This section searches 10 crystals of space group C2 for a maximum zone-centre phonon frequency without LO shift of 614 cm⁻¹, within 20 cm⁻¹. Calculations are done individually with UPET 0.3.1, using PET-MAD-S 1.6.

Values of mean nearest-neighbour distance for each candidate, from earlier calculations, are listed below.

```
candidate    mean nearest-neighbour distance (Å)
Mg10AlTl                                    3.10
Sc3InB2N6                                   1.74
Hf3WSi2                                     2.62
TiNbSi3Ge                                   2.56
Si2Ge3SnN8                                  1.78
In5As2P3                                    2.57
CaAlInTe2S2                                 2.46
ZrSi2Ge3N8                                  1.78
Y4N3F3                                      2.26
Si5Ge7                                      2.39
```

In earlier results for crystals of space group C2, mean nearest-neighbour distance and maximum zone-centre phonon frequency without LO shift mostly change in opposite directions. Candidates are chosen accordingly.

The search starts with Si5Ge7, which gives 460 cm⁻¹.

Too low. Moving to a smaller mean nearest-neighbour distance, the next run is Y4N3F3 (mean nearest-neighbour distance 2.26 Å), with a result of 604 cm⁻¹.

With this result the target of 614 cm⁻¹ is met. This is the crystal sought.